The aim is to find the biaxial strain in the (0001) plane at which the density of GaN (wurtzite) reaches 6.104 g/cm³, within 0.020 g/cm³. This is determined by calculations with PET-OMat-S in UPET. Calculations can be carried out only at the following settings: -2, -1, 0, +1 and +2 %.

The initial run is made at 0 % and gives 5.914 g/cm³. At this stage the result was too low. It is known that stretching a crystal usually lowers its density. Accordingly, the search moved to −2 %, where the calculated value was 6.109 g/cm³. This satisfies the tolerance. In total the search comprised two runs.